Among crystals of four elements, one crystal with the wanted mean nearest-neighbour distance

Calculations with r2SCAN+rVV10 in the unnamed plane-wave code are used to identify which of 8 crystals of four elements reaches a mean nearest-neighbour distance of 2.186 Å, within 0.010 Å. The candidates are treated one at a time.

For each candidate, the mean atomic mass is available in advance, as shown here.

| candidate | mean atomic mass (u) |
|---|---|
| Ga2Cu2Se3S (C2) | 66.94 |
| In2Sb3As4N3 (P3m1) | 78.05 |
| Ga2B2AsN3 (Pmm2) | 34.75 |
| LaScTa2S8 (Cm) | 66.85 |
| BaZr2PbO6 (Pmm2) | 62.30 |
| ZnCdSn2O6 (R3) | 51.12 |
| Mg2TaAlO6 (Fm-3m) | 35.25 |
| ScNb2VB4 (Cm) | 40.62 |

Previous results for crystals of four elements reveal that the mean atomic mass and the mean nearest-neighbour distance tend to rise together, those with a higher mean atomic mass mostly having a larger mean nearest-neighbour distance. This helps to narrow the search. The search starts with Ga2Cu2Se3S, which gives 2.325 Å. The result exceeds the target, and the search turns to a lower mean atomic mass. The choice is ZnCdSn2O6, at 51.12 u, which yields 2.055 Å. The target should lie near a mean atomic mass of 58.80 u, by a straight line through the last two results. BaZr2PbO6 has 62.30 u, the nearest value left. The calculation gives 2.185 Å. This is the crystal the search was meant to find, and it took three runs to reach it.